Among 9 crystals that contain strontium, we look for a Young's modulus of 46.55 GPa. Anything within 8.00 GPa will do. The Young's modulus comes from MACE-MPA-0 calculations in MACE 0.3.16, done for one candidate after another. Before we start, here is the volume per atom of each candidate, taken from earlier calculations.

```
candidate              volume per atom (Å³)
SrCa2Ni3O6 (Cmmm)                    12.636
BaSrCd2As4O14 (P1)                   14.986
SrMgO2 (P4/mmm)                      14.403
Sr2ZrRuO6 (P4/mmm)                   13.784
BaSrHfPbO6 (P4_2/mmc)                15.255
Na2SrSnO4 (P-6m2)                    16.606
SrLaSn8 (Amm2)                       28.631
Sr2HfMnO6 (P4/mmm)                   13.004
Ba2SrHf3O9 (P4/mmm)                  14.641
```

Here a rule from crystals that contain strontium helps. As the volume per atom goes up, the Young's modulus mostly goes down in these crystals. We choose accordingly.

1. Candidate one is SrCa2Ni3O6, with a result of 138.61 GPa.
2. Too high, so the next pick has a larger volume per atom. That is Na2SrSnO4, at 16.606 Å³, and it comes out at 46.42 GPa.

This is close enough. Na2SrSnO4, with 46.42 GPa, meets the target. We needed two runs.